The question addressed here is at which strain along [010] under uniaxial stress the mean nearest-neighbour distance of TaNbV2O10 (Pm) reaches 1.803 Å, within 0.001 Å, and it is answered by MACE-MPA-0 calculations in MACE 0.3.16. Calculations are available only at -2, -1, 0, +1 and +2 %, so the answer can be given only in terms of these settings.

A first calculation at 0 % gives a value of 1.811 Å. It is established that stretching a crystal usually moves its atoms apart. As the value found up to this point is too high, the search continued at -2 %, where the calculation gave 1.803 Å. With this value inside the tolerance, the search is complete, having taken two runs in total.